Among 8 crystals that contain arsenic, we look for one whose maximum zone-centre phonon frequency without LO shift comes to 297 cm⁻¹, allowing 4 cm⁻¹. The maximum zone-centre phonon frequency without LO shift is obtained with WC in SIESTA, candidate by candidate. The table that follows lists the mean nearest-neighbour distance of each candidate, taken from earlier calculations.

```
candidate,mean nearest-neighbour distance (Å)
In2SbAs (P-4m2),2.73
Na4HgAs2 (R-3m),2.78
Cd2AsCl (R3m),2.59
NaAgAs (P6_3/mmc),2.81
BAs (zinc blende),2.08
BaHg2As2 (I4/mmm),2.94
NaCuAs (P6_3/mmc),2.61
GaIn2SbAs2 (Imm2),2.57
```

Among crystals that contain arsenic, a larger mean nearest-neighbour distance has mostly gone together with a lower maximum zone-centre phonon frequency without LO shift in earlier results, and the search makes use of this.

For In2SbAs, the first candidate, the calculation gives 203 cm⁻¹. Being too low, the value points to a smaller mean nearest-neighbour distance. Accordingly, Cd2AsCl (2.59 Å) is calculated next, giving 211 cm⁻¹. This is too low, so a crystal with a smaller mean nearest-neighbour distance comes next: GaIn2SbAs2, with 2.57 Å. It gives 249 cm⁻¹. The result lies below the target. The next candidate therefore has a smaller mean nearest-neighbour distance, namely BAs at 2.08 Å, and gives 687 cm⁻¹. In this case the search yields no crystal that meets the requirement. According to the calculations and the rule that directed the choice of candidates, the mean nearest-neighbour distance sought lies between 2.08 Å and 2.57 Å. None of the untried crystals has a value there. The closest of the results, 249 cm⁻¹, was obtained for GaIn2SbAs2 in the course of four runs.